At which strain along [100] under uniaxial stress does the uniaxial stress of Zn2SeS (Cm) reach -0.849 GPa, within 0.080 GPa? Calculations with MACE-MPA-0 in MACE answer this. Runs are possible at -1, -0.5, +0.5 and +1 % and at no other setting.

At -0.5 %, the first calculation gives -0.418 GPa.

The value so far is too high. Since more stretching needs more tensile stress, the next setting to try is -1 %, which gives -0.828 GPa.

That result is close enough to -0.849 GPa, and the search stops after two runs.